Finding the pressure that gives Li2S (antifluorite) the wanted heat capacity at 300 K

I want to know at which pressure the heat capacity at 300 K of Li2S (antifluorite) comes to 21.19 J/(K·mol of atoms), within 0.20 J/(K·mol of atoms). To find out, I run PBEsol calculations in Quantum ESPRESSO. I can only run the calculation at the following settings: 0, 5, 10, 15 and 20 GPa.

I begin at 20 GPa, which gives 17.76 J/(K·mol of atoms). At the extreme setting I started from, the result was too low. With just one direction left open, 15 GPa is next, and it gives 18.41 J/(K·mol of atoms). The change was in the right direction, though not large enough. A run further on, at 5 GPa, yields 20.08 J/(K·mol of atoms). From the last two runs, a straight line suggests about −1.6 GPa. I take 0 GPa, the nearest available setting, which gives 21.32 J/(K·mol of atoms). This is within the tolerance, so the search ends here.